We search 9 crystals of space group P4mm that contain platinum for one with a maximum zone-centre phonon frequency without LO shift of 163.3 cm⁻¹, within 2.0 cm⁻¹, and calculate each candidate in turn with EAM in LAMMPS 22 Jul 2025.

For each candidate we already know the mean atomic mass, as listed below.

```
candidate,mean atomic mass (u)
Co2Ni2PdPt3,116
Fe3Ni3Pt2,92
Ag2Au3Pt,167
CoNi4Pd2Pt,88
TiPdPt2,136
FeNi3Pt4,127
Fe2Co2Ni3Pt,75
CoNiPdPt,105
Fe5Co6NiPt2,77
```

Earlier results for crystals of space group P4mm that contain platinum suggest a rule of thumb. If the mean atomic mass is higher, the maximum zone-centre phonon frequency without LO shift is mostly lower, and this steers the search. Our first calculation, for FeNi3Pt4, yields 260.6 cm⁻¹. We need a lower result, so we take Ag2Au3Pt, with a higher mean atomic mass of 167 u. The calculation gives 162.7 cm⁻¹. This crystal matches the target of 163.3 cm⁻¹, and the search ends.